Picking out a crystal with the right bulk modulus from crystals that contain aluminium

Among 8 crystals that contain aluminium, we look for one whose bulk modulus comes to 63.17 GPa, allowing 5.00 GPa either way. We calculate the bulk modulus with PET-OMAD-S in UPET 0.3.1, one crystal at a time. The table below lists the formation energy of each candidate, known from earlier calculations.

```
candidate         formation energy (eV/atom)
InAlN2 (R-3m)                         −0.488
AlAs (P4_2/mnm)                       −0.364
AlGa2N3 (P3m1)                        −0.902
BaAl2 (P4/nmm)                        −0.238
Al3InSb3As (Pm)                       −0.144
TiAlMo2 (P4/mmm)                      −0.069
AlGa4Sb4As (Cm)                       −0.148
Al2SbAs (P-4m2)                       −0.249
```

When we choose among the candidates, a pattern from earlier results helps. In crystals that contain aluminium, those with a higher formation energy mostly have a lower bulk modulus. We begin the search with Al3InSb3As. The result is 49.88 GPa. Too low. So the next pick has a lower formation energy. BaAl2, with −0.238 eV/atom, gives 32.68 GPa. The result for BaAl2 does not follow the rule of thumb and moves away from the target. So we should not rely on the formation energy alone. The search continues. Since the value is too low, a crystal with a lower formation energy is chosen next. This is AlAs, with −0.364 eV/atom, and it gives 61.87 GPa. Because this result is within the tolerance, this crystal is the one we were looking for.